# Selection of a crystal by density of states near the Fermi level from films with (0001) faces that contain germanium

We sought, among 12 films with (0001) faces that contain germanium, a crystal with a density of states near the Fermi level of 0.28 states/eV per atom to within 0.02 states/eV per atom. Candidates were calculated one after another with PBEsol using GPAW 26.7.0.

The mean nearest-neighbour distance of each candidate, known from earlier calculations, is listed in the following table.

```
candidate        crystal structure                     film  mean nearest-neighbour distance (Å)
TaSiGe(0001)                P3_212                    8.9 Å                                2.594
Ta5Ge6As4(0001)                  –  11 Å, As at the surface                                2.636
Ta5Si4Ge6(0001)                  –  11 Å, Si at the surface                                2.578
Ga2Pt2Ge(0001)                   –  10 Å, Ge at the surface                                2.579
TaGe2(0001)                 P6_222                   11.2 Å                                2.605
Ge(0001)                       hcp                    5.0 Å                                2.794
NbGe2(0001)                 P6_222                   11.3 Å                                2.624
TaGeAs(0001)                     –   9 Å, As at the surface                                2.637
GePb(0001)                       –  12 Å, Ge at the surface                                3.044
Fe3Ge(0001)               P6_3/mmc                    4.2 Å                                2.449
VGe2(0001)                  P6_222                    6.6 Å                                2.566
TaAlGe(0001)                     –   9 Å, Al at the surface                                2.636
```

The choice of candidates was guided by earlier results for films with (0001) faces that contain germanium, in which a larger mean nearest-neighbour distance mostly goes with a lower density of states near the Fermi level. The first candidate, TaGe2(0001), gives a density of states near the Fermi level of 0.71 states/eV per atom. With the value above the target, the search moved to Ge(0001), a crystal with a larger mean nearest-neighbour distance (2.794 Å), which gives 0.27 states/eV per atom. As this value matches the target within the tolerance, the search ends with this crystal, after two runs in total.